This section searches 15 crystals that contain gallium for a band gap of 2.9 eV ± 0.1 eV. Calculations use r2SCAN in the unnamed code, one candidate at a time. The table lists the mean nearest-neighbour distance of every candidate, taken from earlier calculations.

```
candidate      structure  mean nearest-neighbour distance (Å)
Al5GaSb6            P3m1                                2.670
Ga2In2Sb3P           R3m                                2.618
AlGaIn2As4           R3m                                2.501
Lu2Ga8Pd          P4/mmm                                2.745
AlGa2InAs4          P3m1                                2.478
LaGa2           I4_1/amd                                2.767
YGa9In2N12            P1                                1.964
AlGa2InAs4         P-42m                                2.487
Ga3AlN4               Pm                                1.916
Ga3In2As5             C2                                2.493
YGaN2              P-4m2                                2.071
AlGa4Sb3AsP           P1                                2.498
GaAs           rock salt                                2.663
AlGa2As3            Imm2                                2.454
Al2Ga2SiGeO10         P1                                1.748
```

In earlier results for crystals that contain gallium, mean nearest-neighbour distance and band gap mostly move in opposite directions: a larger mean nearest-neighbour distance means a smaller band gap. This informs which candidate is tried.

The first candidate is Ga2In2Sb3P. Its band gap is 0.0 eV. The result falls short of the target. The next choice, Ga3AlN4, has a smaller mean nearest-neighbour distance of 1.916 Å and gives 2.9 eV. Search complete: this crystal meets 2.9 eV.